It is to be determined at which shear strain between [110] and [001] a band gap of 2.76 eV ± 0.01 eV is obtained for GaN (zinc blende). GLLB-SC calculations are run in GPAW for this. The crystal structures had been relaxed with r2SCAN before these calculations. No settings other than 0, +1.5, +3 and +4.5 % are accessible for the runs.

A starting run at 0 % yields 3.00 eV.

Too high a value was returned by the first run, made at an extreme setting. This left settings on a single side, of which +3 % was taken next. It gave 2.84 eV.

About +4.5 % is obtained as a linear estimate from the last two runs. +4.5 % is the nearest setting available, and 2.76 eV is found there.

With 2.76 eV at +4.5 %, the target is reached. The search took three runs.

For reference, all runs are collected below in the order in which they were made.

| strain (%) | band gap (eV) |
|---|---|
| 0 | 3.00 |
| 3 | 2.84 |
| 4.5 | 2.76 |